# Finding the biaxial strain in the (0001) plane that gives BeGeS3 (R3m) a chosen density

At which biaxial strain in the (0001) plane does the density of BeGeS3 (R3m) reach 3.308 g/cm³? We allow a tolerance of 0.006 g/cm³ and find the answer with PBE+D3(BJ) calculations in Quantum ESPRESSO 7.5. We cannot choose any setting we like here. The only ones we can run are -2.4, -1.6, -0.8 and 0 %.

We begin at -1.6 %. This first run gives 3.259 g/cm³.

Let us use what we know from physics. The current value is too low, and stretching a crystal usually lowers its density. That points us toward -2.4 %, and the calculation gives 3.304 g/cm³. This is within the tolerance, so we stop. In total the search needed two runs.